## A crystal with a given bulk modulus among crystals of space group P4mm that contain rhodium

The aim is to find, among 13 crystals of space group P4mm that contain rhodium, one with a bulk modulus of 202.84 GPa ± 3.00 GPa. Candidates are calculated one by one with PBEsol in the unnamed plane-wave code.

The following table gives the formation energy of every candidate. The values come from earlier calculations.

```
candidate  formation energy (eV/atom)
TiTaRhRu                        −0.55
TiAlCoRh                        −0.75
NbCuRhRu                        −0.20
NbGaRhRu                        −0.46
TaAlCoRh                        −0.60
Al3PtRhRu                       −0.95
NbAlRhRu                        −0.62
AlRhRuW                         −0.47
TiAlNiRh                        −0.73
AlRhRuMo                        −0.47
Al3CoNiRh                       −0.78
Al3NiRhRu                       −0.82
Al3NiPtRh                       −0.89
```

Among crystals of space group P4mm that contain rhodium, earlier results link a higher formation energy to a higher bulk modulus in most cases. We use this to choose. We start with TiTaRhRu, which gives 244.24 GPa. The result exceeds the target. We move to Al3NiPtRh, with a lower formation energy of −0.89 eV/atom, and get 194.60 GPa. A linear estimate from the last two results gives a formation energy of about −0.83 eV/atom. The closest remaining candidate is Al3NiRhRu (−0.82 eV/atom), which gives 198.98 GPa. The linear estimate for the formation energy is about −0.76 eV/atom. TiAlCoRh comes closest among the remaining candidates, at −0.75 eV/atom. Result: 202.14 GPa. This crystal is the one that was looked for.